The aim is to find the strain along [010] under uniaxial stress at which the density of Cu3Au3Sn2 (Amm2) reaches 12.87 g/cm³, within 0.01 g/cm³. Calculations with PBEsol in VASP 6.6.1 are used to answer this. Only the settings -4.5, -3, -1.5 and 0 % were available for the runs.

A first calculation at 0 % returns 12.78 g/cm³. At this point the result is too low. It is known that stretching a crystal usually lowers its density. This points the search toward -1.5 %, where the value is 12.83 g/cm³. A linear estimate from the last two results places the target near -2.7 %, so the next run is at -3 %, the closest available setting. It yields 12.87 g/cm³. Since this falls within the tolerance, the search is finished.